Calculations with SevenNet-0 in SevenNet are used to find out at which strain along [0001] under uniaxial stress the mean nearest-neighbour distance of Ga2In3AsP4 (R3m) equals 2.481 Å, within 0.001 Å. Only the following settings are available for runs: -1.5, -0.75, 0, +0.75 and +1.5 %.

Starting at 0 %, we find 2.474 Å.

The value so far is too low. Since stretching a crystal usually moves its atoms apart, the next setting should be +1.5 %. The run at +1.5 % gives 2.481 Å. That is within the tolerance, and the search is complete.